We seek the pressure at which the lattice parameter b of ZrHf2TiO8 (Cm) equals 3.9146 Å to within 0.0020 Å. The calculations use r2SCAN as implemented in VASP 6.6.1. Runs are limited to 0, 2, 4 and 8 GPa, and no intermediate settings are available.

A first calculation is made at 0 GPa and gives 3.9502 Å. So far the value is too high. It is known that pressure usually shortens the lattice parameters. The search therefore moves to 2 GPa, which gives 3.9405 Å. The last two results define a straight line that meets the target at about 7.3 GPa. At 8 GPa, the nearest setting available, the value is 3.9155 Å. With 3.9155 Å at 8 GPa, the target is reached, and the search stops after three runs.